For Co7Ir3 (P3m1), the question is which pressure brings the mean nearest-neighbour distance to 2.482 Å within 0.001 Å. Calculations with r2SCAN in VASP 6.6.1 were used to find out. It should be said that runs could only be carried out at 0, 2.5, 5 and 10 GPa, and no intermediate settings were considered.

At 0 GPa, the first calculation gives 2.489 Å.

It is known that pressure usually brings the atoms closer together. As the result up to this point was too high, this pointed towards 2.5 GPa, which gave 2.482 Å.

The result is within the tolerance of the target, so the search finished after two runs.